# Selecting from crystals that contain arsenic by estimated Vickers hardness

We search 12 crystals that contain arsenic for one with an estimated Vickers hardness of 4.9 GPa (to within 0.1 GPa), calculating candidates one by one with PET-MAD-S 1.6 in UPET 0.3.1. The table below lists the volume per atom for every candidate, taken from earlier calculations.

```
candidate	structure	volume per atom (Å³)
Al5GaAs3P3	Cm	21.678
Ga5As4P	I-4m2	22.281
AlGa5As3PN2	Pm	18.135
In10Sb3As6P	P1	29.932
Al5GaSb4As2	Pm	27.103
Al3AsPN	Imm2	17.166
AlIn4BAs5P	Cm	24.133
Al5Sb2As2P	Cm	24.858
Al3InAs4	P-43m	24.188
Al3Ga3AsP5	P3m1	20.814
Al4As3P	P-43m	22.315
Ga2InAsN2	Imm2	15.956
```

For crystals that contain arsenic, earlier results suggest that the estimated Vickers hardness is mostly lower where the volume per atom is larger, and the search follows this trend. Al3AsPN comes first, and its estimated Vickers hardness is 9.1 GPa. To bring the value down, the search moves to a larger volume per atom and takes In10Sb3As6P (29.932 Å³), which gives 3.6 GPa. The last two results point, on a straight line, to a volume per atom of about 26.915 Å³. The nearest remaining crystal is Al5GaSb4As2, with 27.103 Å³, giving 4.8 GPa. That matches the target of 4.9 GPa, so this is the crystal sought.